The strain along [0001] under uniaxial stress at which BaInAuAs2 (P3m1) has the wanted mean nearest-neighbour distance

Goal: find the strain along [0001] under uniaxial stress at which BaInAuAs2 (P3m1) has a mean nearest-neighbour distance of 2.8090 Å (±0.0010 Å). All runs used rev-vdW-DF2 in VASP 6.6.1. Runs are only available at -3, -1.5, 0, +1.5 and +3 %.

Starting at −1.5 %: 2.7976 Å. Since stretching a crystal usually moves its atoms apart and the value so far is too low, +1.5 % is the next setting to try. It gives 2.8059 Å.

A straight line through the last two runs reaches the target at about +2.6 %. The nearest available setting is +3 %, which gives 2.8116 Å. Neither +1.5 % nor +3 % gets within the tolerance of the target, although 2.8090 Å lies between their results and no setting exists between them. +3 % is closest with 2.8116 Å, and interpolating between the two gives about +2.3 %.

Full list of runs, in the order in which they were done:

| strain (%) | mean nearest-neighbour distance (Å) |
|---|---|
| −1.5 | 2.7976 |
| 1.5 | 2.8059 |
| 3 | 2.8116 |